**Search over thickness of a film with (100) faces for a specified mean nearest-neighbour distance of Ti2InNi2 (P4_2/mnm)**

This memo sets out a search for the thickness of a film with (100) faces giving Ti2InNi2 (P4_2/mnm) a mean nearest-neighbour distance of 2.413 Å within 0.004 Å, using PBEsol calculations in the unnamed plane-wave code. Runs are limited to 3.4, 6.8, 10.3 and 13.7 Å, and no intermediate settings are available.

We began at 13.7 Å, which gives 2.489 Å. Because the first setting was at the edge of the range and its value was too high, the remaining settings all lie in one direction. 10.3 Å follows and returns 2.476 Å. Moving the right way, but not far enough: the search continued to 3.4 Å, giving 2.413 Å. That is close enough to the target, and the search stops at this point.

The table below lists each run in turn, from first to last.

```
thickness (Å),mean nearest-neighbour distance (Å)
13.7,2.489
10.3,2.476
3.4,2.413
```